**Tuning the band gap of SiO2 (rutile) through the biaxial strain in the (110) plane**

Using ABINIT and PBE, we look for the biaxial strain in the (110) plane at which the calculated band gap of SiO2 (rutile) equals 5.36 eV, allowing a deviation of 0.05 eV. The structures entering these calculations come from an earlier relaxation with PBEsol. Only 0, +1, +2 and +3 % are available as settings for the runs, and any answer must be chosen from among them.

Our first run is at +2 %, and it comes out at 4.71 eV. The result falls short of the target. To find out which way to move, we need a second run, at +1 %, and this one gives 5.02 eV. A straight line through the last two runs reaches the target at about −0.1 %. The nearest available setting is 0 %, and it gives 5.33 eV. That is close enough to the target of 5.36 eV, and the search stops after three runs.